Among 12 crystals with the Heusler structure, we look for one with a density of 9.4 g/cm³, to within 0.2 g/cm³. Calculations use MACE-MPA-0 in MACE, one candidate per run.

The mean atomic masses of all candidates are available beforehand and listed here:

\begin{tabular}{lr}
\hline
candidate & mean atomic mass (u) \\
\hline
TiNbRu2 & 86 \\
MnAlNi2 & 50 \\
GdLuIn2 & 140 \\
Li2LaGa & 56 \\
Li2LaIn & 67 \\
MnGaPd2 & 84 \\
AlCoAg2 & 75 \\
Li2LaAl & 45 \\
TiRu2Sn & 92 \\
Sr2AuAs & 112 \\
TiInNi2 & 70 \\
VCo2Sn & 72 \\
\hline
\end{tabular}

The choice is guided by earlier results for crystals with the Heusler structure, where a higher mean atomic mass mostly went along with a higher density. The calculation for TiRu2Sn, our first candidate, gives a density of 10.0 g/cm³. That result is too high, so a crystal with a lower mean atomic mass comes next: MnGaPd2, whose mean atomic mass is 84 u. It gives 9.4 g/cm³. This crystal meets the target, and the search ends after two runs.